Finding the biaxial strain in its plane that gives TiVTe2Se2 (single layer) a chosen maximum atomic spin moment

I want to find the biaxial strain in its plane at which TiVTe2Se2 (single layer) has a maximum atomic spin moment of 1.085 μB, within 0.010 μB. For this I use PBEsol in VASP 6.6.1. My calculations are limited to the following settings: -2, -1, 0, +1 and +2 %.

At 0 % I obtain 1.143 μB. The value is too high. With only one run I cannot yet tell in which direction to move, so I make a second run at −2 %, which gives 1.035 μB.

A straight line through the last two runs reaches the target at about −1.1 %. The nearest setting available is −1 %, which gives 1.085 μB. That meets the target 1.085 μB within the tolerance, and I stop.